### Thickness of a film with (10-10) faces required for a given minimum direct gap of InP (wurtzite)

The target is a minimum direct gap of 1.462 eV ± 0.050 eV for InP (wurtzite). The thickness of a film with (10-10) faces is varied, and each setting is evaluated with HSE06@PBE in GPAW. The geometries were taken from an earlier relaxation with PBE. Calculations are available only at 3.6, 7.3, 10.9 and 14.6 Å.

The search was started at 3.6 Å, where a value of 2.334 eV was obtained. A value that was too high was obtained with the first run, which used an extreme setting. Settings on one side only are left to be tried. 10.9 Å was run next and yielded 1.543 eV.

The change was in the right direction but insufficient, and 14.6 Å was therefore tried next, yielding 1.430 eV. With this result inside the tolerance, the search was concluded after three runs.

A complete list of the runs, in the order in which they were performed, is given in the table below.

```
thickness (Å)  minimum direct gap (eV)
3.6                              2.334
10.9                             1.543
14.6                             1.430
```